## Search among crystals that contain magnesium for a target formation energy

The aim was to find which of 11 crystals that contain magnesium had a formation energy of -1.478 eV/atom, within 0.100 eV/atom. The formation energy was calculated for one candidate at a time with LDA in CP2K.

Values of the mean nearest-neighbour distance were available from earlier calculations for all candidates. They are collected in the table below.

| candidate | mean nearest-neighbour distance (Å) |
|---|---|
| Mg4OF6 (P4_2/nmc) | 2.0000 |
| Mg7Te6Se (R-3m) | 2.9160 |
| Mg5ZnSe6 (R3) | 2.5026 |
| MgZn3Se2S2 (C2) | 2.3511 |
| MgO (rock salt) | 2.0973 |
| MgSn5O6 (P4mm) | 2.1452 |
| MgZnSe2 (Imma) | 2.6360 |
| MgNiAs (half-Heusler) | 2.4571 |
| Mg3HgF8 (Pmmm) | 2.0060 |
| Mg2ZnCdTe4 (Pm) | 2.6987 |
| Mg2ZnCd2O5 (Cm) | 2.0003 |

Among crystals that contain magnesium, a larger mean nearest-neighbour distance mostly went with a higher formation energy in earlier results, and the search made use of this.

MgNiAs was taken as the first candidate. Its formation energy was -0.351 eV/atom.

Since the value was too high, MgSn5O6 was calculated next, as its mean nearest-neighbour distance of 2.1452 Å was smaller. The result was -1.528 eV/atom.

The search ended here, since this crystal was the one being looked for.